Candidates among crystals that contain indium for a specified bulk modulus

The aim is to find, among 10 crystals that contain indium, a crystal with a bulk modulus of 45.6 GPa, to within 5.0 GPa. Each candidate is calculated in turn with PBE in the unnamed plane-wave code.

Known formation energies from earlier calculations, one per candidate:

```
candidate          structure  formation energy (eV/atom)
In5As2P3                 R3m                     -0.2344
YGaInN3                   Cc                     -0.5788
In5AsP4                 Imm2                     -0.2394
Al2In4As5P                P1                     -0.3239
InAlN2                P4/nmm                     -0.2481
AlInO3      cubic perovskite                     -1.7972
MgIn2Sn                 Cmmm                     -0.0364
InBAsP                 P-4m2                      0.1168
Al3InSb2P2                Cm                     -0.2900
Al3In2N5                R-3m                     -0.4366
```

Among crystals that contain indium, a higher formation energy has mostly gone with a lower bulk modulus in earlier results. This guides which candidate I try next.

1. I start with Al3InSb2P2, which gives 58.3 GPa.
2. Above the target, so the next candidate should have a higher formation energy. In5As2P3, at -0.2344 eV/atom, gives 54.4 GPa.
3. That is too high, so I turn to a crystal with a higher formation energy: MgIn2Sn, at -0.0364 eV/atom. It gives 40.3 GPa.

Search ended without a match. The results and the guiding rule point to a formation energy between -0.2344 eV/atom and -0.0364 eV/atom, but none of the remaining candidates falls in that interval. Closest result: MgIn2Sn, with 40.3 GPa.